**Which crystal fits? A target mean nearest-neighbour distance among crystals of three elements**

Which of 10 crystals of three elements has a mean nearest-neighbour distance of 2.6516 Å, within 0.0100 Å? We calculate the mean nearest-neighbour distance for one candidate at a time. Each run uses PET-OMAD-S in UPET.

The following table gives the known mean atomic mass of every candidate.

| candidate | mean atomic mass (u) |
|---|---|
| MgZn2O3 (C2) | 33.84 |
| K2PtCl6 (P4/mnc) | 54.00 |
| Ti2CuW3 (C2) | 118.47 |
| LiAsSe2 (Cm) | 59.95 |
| TaNbC2 (Pmm2) | 74.47 |
| Ti3TaGe2 (I4mm) | 78.30 |
| Si6SnPb (R3m) | 61.80 |
| Ag3BiSe4 (C2/m) | 106.06 |
| ZnCuS2 (C2/m) | 48.26 |
| MgRuP2 (R3m) | 46.83 |

The choice is guided by earlier results for crystals of three elements. In those, the mean atomic mass and the mean nearest-neighbour distance mostly increase together. A higher mean atomic mass therefore points to a larger mean nearest-neighbour distance.

The first calculation is for MgRuP2. It gives 2.2940 Å. This is too low. So we pick a crystal with a higher mean atomic mass: Ag3BiSe4, with 106.06 u. It gives 2.6569 Å. The value agrees with 2.6516 Å within the tolerance. So this crystal is the one we wanted.